# Matching a wanted ionisation energy within films that contain mercury

Question: which of 13 films that contain mercury has an ionisation energy of 5.754 eV, within 0.050 eV? The ionisation energy is calculated one candidate at a time with PBE in VASP.

Each candidate's band gap is already known from earlier calculations, as listed below.

| candidate | crystal structure | film | band gap (eV) |
|---|---|---|---|
| Hg5Te3Se2(100) | Imm2 | 6.9 Å | 0.7 |
| CdHgS2(11-20) | R3m | 4.2 Å | 1.6 |
| Hg2TeSe(11-20) | P3m1 | 6.9 Å | 1.0 |
| HgWTeO6(100) | P-42_1m | 5.3 Å | 3.0 |
| Zn2Cd2Hg2Te3S3(010) | – | 9 Å, S at the surface | 0.6 |
| AlInHgO4(11-20) | R3m | 8.4 Å | 1.2 |
| Cd2Hg2SeS3(11-20) | P3m1 | 8.5 Å | 1.2 |
| ZnHg2Te3(010) | Imm2 | 13.7 Å | 0.5 |
| CdHgSeS(11-20) | – | 9 Å, S at the surface | 1.2 |
| Zn4HgTeSe4(100) | Imm2 | 4.2 Å | 1.7 |
| HgCdSe2(11-20) | P3m1 | 8.8 Å | 1.1 |
| Cd3Hg2Te4Se(100) | I-4m2 | 4.6 Å | 1.4 |
| Cd2HgSeS2(11-20) | P3m1 | 6.4 Å | 1.3 |

The choice of candidates follows a trend seen earlier for films that contain mercury. Those with a larger band gap mostly have a higher ionisation energy. The search starts at HgWTeO6(100), which gives an ionisation energy of 7.319 eV. The result is too high. Moving to a smaller band gap, Cd2HgSeS2(11-20) at 1.3 eV gives 5.717 eV. This crystal meets the target within the tolerance. The search stops here.